Our target is a density of 9.61 g/cm³ for HfSnPb2O6 (P4/m), within 0.01 g/cm³, and the setting to vary is the biaxial strain in the (001) plane. Each run is a SevenNet-0 calculation in SevenNet 0.13.0. Any answer has to come from a short list, since runs are available at -2.25, -1.5, -0.75 and 0 % and nowhere in between.

Starting at 0 %, we obtain 9.52 g/cm³. Because stretching a crystal usually lowers its density, a value that is too low points towards −1.5 %. Running that setting yields 9.70 g/cm³.

A straight line through the last two runs reaches the target at about −0.75 %. The nearest available setting is −0.75 %, which gives 9.61 g/cm³. Close enough to the target of 9.61 g/cm³, that result ends the search.

The full sequence of calculations, as described above, is set out in the table below.

| strain (%) | density (g/cm³) |
|---|---|
| 0 | 9.52 |
| −1.5 | 9.70 |
| −0.75 | 9.61 |